For Ir (fcc), the aim is a lattice parameter a of 3.880 Å, within 0.001 Å, and the quantity to be varied is the pressure. The calculations were carried out at the RPBE level in Quantum ESPRESSO 7.5. Calculations are, however, available only at 0, 1.5, 3 and 4.5 GPa, so the answer must be drawn from these settings alone.

At 0 GPa, the calculation yields 3.886 Å. It is known that pressure usually shortens the lattice parameters. As the result obtained so far is too high, the search moves accordingly to 3 GPa, where the value is 3.875 Å. Taking the last two results to lie on a straight line gives an estimate of about 1.6 GPa, and the run is made at the nearest available setting, 1.5 GPa. It gives 3.880 Å. As this is within the tolerance of the target, the search is complete, having required three runs in all.